We look for the biaxial strain in the (001) plane that brings the mean nearest-neighbour distance of Na2S (antifluorite) to 2.7833 Å, within 0.0008 Å, using PET-OMat-S+D3(BJ) calculations in UPET 0.3.1. Only the settings -0.5, 0, +0.5 and +1 % are available for calculation.

Starting at 0 %, we get 2.7885 Å. So far the result is too high, and physics points the way: stretching a crystal usually moves its atoms apart. The search therefore tries -0.5 % and obtains 2.7829 Å. That is within the tolerance, so the search stops here.